## Screening crystals that contain gallium by minimum optical phonon frequency: a guide for beginners

Here we search among 14 crystals that contain gallium for a crystal with a minimum optical phonon frequency of 72 cm⁻¹, give or take 4 cm⁻¹. Each candidate is calculated separately with PW91 in SIESTA. Before calculating anything, we collect the known mean atomic mass of every candidate in a table.

```
candidate,mean atomic mass (u)
GaBP2 (R3m),35.62
GaInO3 (P6_3/mmc),46.51
GaIn2Sb3 (Imm2),110.77
GaInSbAs (R3m),95.31
GaInP2 (P-4m2),61.62
GaInSbP (Pmm2),84.32
Ga2SbAs (P-4m2),84.03
YGaN2 (P-4m2),46.66
GaInAsN (R3m),68.37
YGaN2 (R-3m),46.66
GaN (wurtzite),41.87
CaGa2Se4 (I-4),70.77
GaInBiAs (R3m),117.11
GaInSbP (R3m),84.32
```

Earlier results for crystals that contain gallium show that those with a higher mean atomic mass mostly have a lower minimum optical phonon frequency, and we can use this to guide our choice.

A first calculation for GaInSbP (Pmm2) gives 55 cm⁻¹. To bring the value up toward the target, we pick a crystal with a lower mean atomic mass, namely CaGa2Se4 with 70.77 u. It yields 71 cm⁻¹. Since this result falls within the tolerance, we have found the crystal that matches 72 cm⁻¹, after two runs.